The search covers 13 crystals that contain oxygen and looks for a band gap of 4.37 eV ± 0.20 eV. Each candidate gets its own PBE calculation in SIESTA. Earlier calculations give the formation energy of each candidate:

| candidate | formation energy (eV/atom) |
|---|---|
| TiIr3O8 (C2/m) | -1.39 |
| Sc2O3 (P-3m1) | -3.53 |
| TaNbAg2O6 (R-3) | -1.99 |
| Ba2SnO4 (Pbam) | -2.38 |
| Mg2ZnO3 (P-3m1) | -2.33 |
| GaCd4AgO6 (P2/m) | -1.14 |
| ZnO (P4_2/mmc) | -1.28 |
| ZrSi2O6 (C222) | -2.81 |
| Ba3TaSn2O9 (P4/mmm) | -2.58 |
| Fe2SnPbO6 (P4/mmm) | -1.18 |
| Al2GaP3O12 (C2) | -2.29 |
| Ba2TaSnO6 (P4/mmm) | -2.63 |
| ZrHf3O8 (Amm2) | -3.59 |

Earlier results for crystals that contain oxygen show a trend: as the formation energy grows, the band gap mostly falls. This trend steers the choice of the next candidate. The candidate Ba2TaSnO6 goes first and gives 0.00 eV. The value is too low. Next comes ZrHf3O8, with a lower formation energy of -3.59 eV/atom, and it gives 4.32 eV. This is the crystal sought. The search takes two runs in all.